## The minimum direct gap of NaLiNb2O6 (R3) and the shear strain between [0001] and [11-20] needed to reach a given value

Using PBE0 in VASP, we search for the shear strain between [0001] and [11-20] at which the minimum direct gap of NaLiNb2O6 (R3) equals 5.339 eV to within 0.005 eV. Before these calculations were made, the crystal structures had been relaxed with a different method, PBEsol. The calculations, however, can be carried out only at 0, +0.75, +1.5 and +2.25 %, so any answer has to come from among these settings.

The first run, at 0 %, gives 5.374 eV. A value that is too high at an end of the range tells us which way to go, since settings exist on one side only. The next step is +1.5 %, and this run gives 5.306 eV. Fitting a straight line to the last two points, we expect the target at about +0.77 %, so the next run is at +0.75 %, the nearest available setting. It yields 5.341 eV. The result therefore lies close enough to the target of 5.339 eV, and we stop after three runs.